## Adjusting the biaxial strain in the (001) plane to give CdF2 (fluorite) a chosen density

Here I looked for the biaxial strain in the (001) plane that gives CdF2 (fluorite) a density of 6.25 g/cm³, allowing a deviation of 0.01 g/cm³. All runs used PBEsol in Quantum ESPRESSO. One thing to be aware of is that the setting cannot be varied freely. Runs are possible at 0, +0.75, +1.5 and +2.25 % and at no other values.

The first run, at 0 %, gives 6.37 g/cm³. The current result is too high, and stretching a crystal usually lowers its density. Putting those two together, the next setting to try was +1.5 %. It gave 6.25 g/cm³. Since this is within the tolerance, the search is finished, with two runs in total.